Which of 8 crystals that contain selenium has an effective electron mass of 0.40 mₑ, within 0.01 mₑ? I worked through them one at a time with PBE calculations in CP2K 2026.2. The structures were relaxed beforehand with LDA, not with the method used for these values.

Here is the band gap for each candidate, taken from earlier calculations:

| candidate | structure | band gap (eV) |
|---|---|---|
| NaTaSeS | P-6m2 | 0.49 |
| K2Sn2Se5 | C2/c | 0.93 |
| K2Ge2Se5 | C2/c | 1.22 |
| Zn3Cd2Se2S3 | R3m | 1.22 |
| LiAsSe2 | Cm | 0.33 |
| Li4TeSeO6 | P1 | 3.18 |
| GaInSe3 | Cm | 0.43 |
| Cd8Se7S | Pm | 0.76 |

Among crystals that contain selenium, a larger band gap has mostly gone with a larger effective electron mass in earlier results. I relied on that when picking candidates.

1. I started with LiAsSe2, which gives 0.07 mₑ.
2. That is too low. The next candidate has a larger band gap. It is K2Ge2Se5, at 1.22 eV, and it gives 0.39 mₑ.

So this is the crystal I was looking for.